## Finding a crystal with a specified minimum direct gap among crystals that contain oxygen

The search is for a crystal among 15 crystals that contain oxygen whose minimum direct gap is 2.676 eV within 0.100 eV. Calculations with mBEEF in VASP are done for one candidate at a time.

For each candidate, formation energy is already known from earlier calculations and is listed here:

| candidate | formation energy (eV/atom) |
|---|---|
| TiSiO4 (I-4) | −3.20 |
| TaNbGa2O8 (P2) | −2.60 |
| ZrSiO4 (F-43m) | −3.35 |
| TiSiO4 (I-4m2) | −3.04 |
| LaYSc2O6 (P4/mmm) | −3.48 |
| LaYIn2O6 (P4/mmm) | −2.31 |
| BaSrPb2O6 (Imm2) | −1.92 |
| ScAgO2 (R-3m) | −2.53 |
| TaNbBi2O8 (P2) | −2.32 |
| SnSiO4 (I-4) | −2.28 |
| LaYAl2O6 (P4/mmm) | −3.56 |
| LaLu2YO6 (P4/mmm) | −3.22 |
| HfSiO4 (F-43m) | −3.39 |
| Ca2NiPtO6 (P-3m1) | −1.76 |
| Lu2MgHfO6 (R3) | −3.63 |

Since earlier results for crystals that contain oxygen show that a smaller minimum direct gap is mostly found together with a higher formation energy, the candidates were chosen accordingly.

1. A first calculation for TiSiO4 (I-4) yields 4.856 eV.
2. To bring the result down, LaYIn2O6 was tried, having a higher formation energy of −2.31 eV/atom. It gives 1.994 eV.
3. From a straight line through the two most recent results, a formation energy of about −2.52 eV/atom is expected to meet the target. ScAgO2, with −2.53 eV/atom, is nearest among those left and yields 3.282 eV.
4. A linear estimate from the last two results places the target near a formation energy of −2.43 eV/atom. The closest remaining candidate is TaNbBi2O8, at −2.32 eV/atom, which gives 2.614 eV.

The result lies within tolerance, so this is the crystal being searched for.